## Tuning GaAs (zinc blende) to a set phonon-limited electron mobility at 300 K in the strained plane through the biaxial strain in the (110) plane

Search for GaAs (zinc blende): at what biaxial strain in the (110) plane is the phonon-limited electron mobility at 300 K in the strained plane equal to 10120.6 cm²/(V s), within 100.0 cm²/(V s)? Each run is an r2SCAN calculation in VASP 6.6.1. The mobility also draws on other calculations: HSE06 bands from VASP, and GGA electron–phonon couplings from Quantum ESPRESSO. Runs are available only at -1, 0, +1 and +2 %.

First run: 0 %, giving 9312.7 cm²/(V s). That is too low. One run does not show which way to go. A second run is made at +1 %. It gives 10154.1 cm²/(V s). This is within the tolerance. The search ends.